Matching a target lattice parameter b of ZrTiO4 (Pmma) through adjustment of the share of Ti replaced by Sn

The question considered here is which share of Ti replaced by Sn brings the lattice parameter b of ZrTiO4 (Pmma) to 3.2273 Å, to within 0.0060 Å. It is answered by calculations in the unnamed code with PBEsol. Runs were possible at 0, 25, 50, 75 and 100 % only, and the discussion below is confined to these settings.

Beginning at 0 %, the first run returns 3.1097 Å.

The value obtained at the extreme setting used first is too low. This leaves only the settings on one side to be examined, beginning with 50 %, for which the calculation gives 3.1639 Å.

The last step moved the value in the right direction but not far enough. The next calculation is therefore made further on, at 75 %, and gives 3.1947 Å.

The value moved towards the target but did not reach it. A calculation further along, at 100 %, gives 3.2252 Å.

The result agrees with the target of 3.2273 Å to within the tolerance, so no further runs are required.